We are given 13 crystals of three elements. We look for one whose shear modulus equals 51.63 GPa to within 3.00 GPa. Each candidate is calculated separately with MACE-MPA-0 in MACE. We already know the mean nearest-neighbour distance for every candidate from earlier calculations. They are collected in the following table.

| candidate | structure | mean nearest-neighbour distance (Å) |
|---|---|---|
| ZrCrN2 | P4/mmm | 2.1843 |
| MgZn3Se4 | Pm | 2.4999 |
| Cu6PtIr | P-6m2 | 2.6027 |
| SiAs2O7 | P2_1/c | 1.7187 |
| CaSnO3 | R-3 | 2.1282 |
| InAgSn2 | P-6m2 | 2.9374 |
| Al2CoMo | P4/mmm | 2.5202 |
| Al4Pt3Rh | R3 | 2.5707 |
| Fe3Ni7Pt2 | Pmmm | 2.5417 |
| B3P2N | Imm2 | 1.7509 |
| InNiCu2 | F-43m | 2.6222 |
| Mn2TeSe | P-4m2 | 2.6345 |
| NiSnSb | half-Heusler | 2.7682 |

Earlier results for crystals of three elements show a trend. Those with a larger mean nearest-neighbour distance mostly have a lower shear modulus. We use this to guide the choice. Step 1: calculate Al2CoMo. The result is 67.76 GPa. The result exceeds the target. The next candidate should have a larger mean nearest-neighbour distance. We take Mn2TeSe, whose mean nearest-neighbour distance is 2.6345 Å, and obtain 14.41 GPa. We draw a straight line through the last two results. It reaches the target near a mean nearest-neighbour distance of 2.5548 Å. The closest candidate left is Fe3Ni7Pt2 (2.5417 Å), which gives 101.72 GPa. The linear estimate gives a mean nearest-neighbour distance of 2.5949 Å. The best match left is Cu6PtIr, at 2.6027 Å. The calculation gives 49.66 GPa. This lies within the tolerance. The search therefore stops at this crystal.